Goal: find the pressure at which AlIr (CsCl type) has a maximum zone-centre phonon frequency without LO shift of 316.7 cm⁻¹ within 2.0 cm⁻¹, using r2SCAN calculations in VASP 6.6.1. At settings other than 0, 4, 8, 12 and 16 GPa, no runs can be done.

With 12 GPa as the starting point, the value is 326.1 cm⁻¹. That is too high, and one run does not show which way to go, so a second run follows at 16 GPa. It gives 335.0 cm⁻¹. Drawing a straight line through the last two points puts the target near 7.8 GPa, so 8 GPa comes next and gives 316.6 cm⁻¹. The target of 316.7 cm⁻¹ is met within the tolerance, and the search is complete after three runs.